# Adjusting pressure to reach a target lattice parameter a in NbAs (I4_1md)

For NbAs (I4_1md), the pressure is sought at which the lattice parameter a equals 3.4397 Å to within 0.0020 Å. The calculations employ PBEsol and were run in VASP 6.6.1. Calculations can be carried out only at the following settings: 0, 2.5, 5 and 10 GPa.

The initial run was made at 2.5 GPa and produced 3.4268 Å. The value obtained so far is too low. Since pressure usually shortens the lattice parameters, the next run was made at 0 GPa, which gives 3.4398 Å. The result is within the tolerance, so no further runs are required.